The question here is which biaxial strain in the (100) plane sets the volume per atom of Al8Co3Ir5 (Amm2) to 13.047 Å³, within 0.020 Å³, and we answer it with SevenNet-0 calculations in SevenNet 0.13.0. Calculations are possible at -1, 0, +1 and +2 % and at no intermediate or further settings.

The first run, at 0 %, gives 12.933 Å³. So far the result is too low, and stretching a crystal usually gives it more volume. The search therefore continues with +2 % and obtains 13.099 Å³. The last two runs, joined by a straight line, point to about +1.4 %. At +1 %, the nearest available setting, the result is 13.006 Å³. No available setting meets the target. The neighbours +1 % and +2 % bracket 13.047 Å³, yet both miss it by more than the tolerance. +1 % comes closest, at 13.006 Å³, and linear interpolation places the target near +1.4 %.